## Searching crystals of space group P-6m2 for a given elastic constant C11

Which of 17 crystals of space group P-6m2 has an elastic constant C11 of 323 GPa, within 30 GPa? The elastic constant C11 was calculated for one candidate at a time with MACE-MPA-0 in MACE. Values of the mean nearest-neighbour distance from earlier calculations are available for all candidates and are shown in the table.

| candidate | mean nearest-neighbour distance (Å) |
|---|---|
| TaAlMoC | 2.3072 |
| Ba2Hf2Te3Se3 | 2.9670 |
| CdAu2Ru2Ge | 2.6644 |
| CaMg4Mn | 2.9964 |
| AgSn3 | 3.1139 |
| AlGaIn2O4 | 2.0805 |
| Sc2CuAgO4 | 2.0164 |
| ZrTa8AlC6 | 2.2919 |
| Sc2CdPbO6 | 2.1225 |
| TaVBe2B2 | 2.0389 |
| Cr3Co3Ge2 | 2.4058 |
| Na6GeSe | 2.9719 |
| GaInAg2O4 | 2.1128 |
| Mn6NiIr | 2.4976 |
| W2MoN3 | 2.1677 |
| CaCdAsBr | 2.7859 |
| Mg14InSb | 3.1606 |

Within crystals of space group P-6m2, the mean nearest-neighbour distance and the elastic constant C11 have mostly moved in opposite directions in earlier results, those with a larger mean nearest-neighbour distance having a lower elastic constant C11. The next candidate is chosen accordingly.

1. Starting with CdAu2Ru2Ge, the result is 221 GPa.
2. The next candidate is Mn6NiIr, selected for its smaller mean nearest-neighbour distance of 2.4976 Å, since the previous value was too low. Its result is 338 GPa.

Since the value is within the tolerance, this crystal is identified as the one sought, and no further candidates need to be examined.